### Finding the strain along [11-20] under uniaxial stress at which MgZn2O3 (P3m1) reaches a target maximum zone-centre phonon frequency without LO shift

We look for the strain along [11-20] under uniaxial stress that brings the maximum zone-centre phonon frequency without LO shift of MgZn2O3 (P3m1) to 610.8 cm⁻¹ (tolerance 0.7 cm⁻¹), using PBEsol in the unnamed code. Runs are possible only at -1.2, 0, +1.2 and +2.4 %.

A run at 0 % opens the search with 608.5 cm⁻¹. That is too low. One run does not show which way to go, so a second run follows at +2.4 %. It gives 601.7 cm⁻¹. A straight line through the last two runs reaches the target near -0.8 %. The nearest available setting is -1.2 %, which gives 612.2 cm⁻¹. The search ends without a match. The target of 610.8 cm⁻¹ lies between the results for -1.2 % and 0 %, two neighbouring settings, yet both miss by more than the tolerance. -1.2 % comes closest and gives 612.2 cm⁻¹. Linear interpolation puts the target at about -0.7 %.